### Finding the strain along [010] under uniaxial stress that gives ZrP2 (Pnma) a target density

We want the density of ZrP2 (Pnma) to come to 4.97 g/cm³, give or take 0.01 g/cm³, and we look for the strain along [010] under uniaxial stress that does this. Each run is a PBE calculation in VASP. Only 0, +1, +2 and +3 % can be chosen as settings for a run.

The starting run at 0 % comes out at 5.05 g/cm³.

The value so far is too high. Since stretching a crystal usually lowers its density, the next run uses +1 %, which gives 5.02 g/cm³.

A straight line through the last two runs reaches the target at about +2.7 %. The nearest setting available is +3 %, and it gives 4.96 g/cm³.

This matches the target of 4.97 g/cm³ within the tolerance, so the search stops after three runs.